**Finding the biaxial strain in the (100) plane at which Ga3AlAs4 (Pmm2) reaches a given in-plane stress**

To find the biaxial strain in the (100) plane that gives Ga3AlAs4 (Pmm2) an in-plane stress of 2.78 GPa within 0.30 GPa, I ran PET-OMAD-S calculations in UPET 0.3.1. Settings other than -2, -1, +1 and +2 % cannot be run.

Run one, at -2 %: -2.78 GPa.
The value so far is too low. Since more stretching needs more tensile stress, the next run was -1 %, which gave -1.37 GPa.
A linear estimate through the last two runs gives about +1.9 %. +2 % is the nearest setting there, with 2.60 GPa.
The target is met at +2 %, with 2.60 GPa, after three runs in total.